**Finding the biaxial strain in the (0001) plane that gives GaBP2 (P3m1) a chosen minimum direct gap**

The aim here is to find the biaxial strain in the (0001) plane at which the minimum direct gap of GaBP2 (P3m1) reaches 0.93 eV, to within 0.01 eV. This was done with calculations using PBEsol in VASP. Only a fixed set of settings was available for the calculations, namely -0.5, 0, +0.5 and +1 %, so the answer has to be one of these.

I started at 0 %, which gives 1.00 eV.
The result is too high, and a second point is needed to know which way to go. At +0.5 % the value is 0.95 eV.
The change was in the right direction but too small, so a run was made further along at +1 %, giving 0.90 eV.
None of the available settings met the tolerance. The target, 0.93 eV, lies between the results for +0.5 % and +1 %, two neighbouring settings, and +0.5 % comes closest with 0.95 eV. Drawing a straight line between the two results gives an estimate of about +0.70 % for the target.